The biaxial strain in the (001) plane is sought at which the density of Sb2O3 (Fd-3m) comes to 5.676 g/cm³, within 0.008 g/cm³. The density is calculated with rev-vdW-DF2 in VASP. Only the settings -0.5, 0, +0.5 and +1 % are available for calculation.

First result, at 0 %, is 5.663 g/cm³.

The value is too low. Given that stretching a crystal usually lowers its density, the appropriate next setting is −0.5 %. The run with −0.5 % gives 5.701 g/cm³.

The available settings do not reach 5.676 g/cm³ within the tolerance. The bracketing neighbours are −0.5 % and 0 %, and the closer of the two is 0 %, with 5.663 g/cm³. Joining the two results by a straight line, the target corresponds to about −0.17 %.